**Determination of the pressure required for a target lattice parameter a in Mg2AsTe2 (P6_3/mmc)**

The aim was to identify the pressure at which Mg2AsTe2 (P6_3/mmc) has a lattice parameter a of 4.17 Å, within 0.02 Å. To this end, TPSS calculations were carried out with VASP 6.6.1. The search is limited to the values 0, 1.5, 3 and 6 GPa, at which calculations can be performed.

At 6 GPa, a value of 3.85 Å was obtained. The value obtained so far was too low. Since pressure usually shortens the lattice parameters, the search moved to 3 GPa, which gave 3.92 Å.

The direction of the last step was correct, but a larger change was needed. At 0 GPa, a value of 4.17 Å was found. The deviation from the target of 4.17 Å is smaller than the tolerance, and the search was stopped at this point.

A complete list of the runs, given in the order of execution, is provided in the table below.

| pressure (GPa) | a (Å) |
|---|---|
| 6 | 3.85 |
| 3 | 3.92 |
| 0 | 4.17 |